At what biaxial strain in the (001) plane does the volume per atom of Ta6AlAg (Pm-3) reach 17.829 Å³, to within 0.030 Å³? We answer this with calculations using PET-OMat-S in UPET 0.3.1. Runs are available only at -0.75, 0, +0.75 and +1.5 %, and no intermediate settings may be used.

At +0.75 %, the starting point, the result is 18.007 Å³. So far the value is too high. Since stretching a crystal usually gives it more volume, the next setting should lie on the side that corrects this, and we therefore try 0 %, which gives 17.819 Å³.

That settles it: 0 % gives 17.819 Å³, which meets the target of 17.829 Å³ after two runs. To hit 17.829 Å³ exactly, interpolation between the runs suggests a setting of about +0.040 %.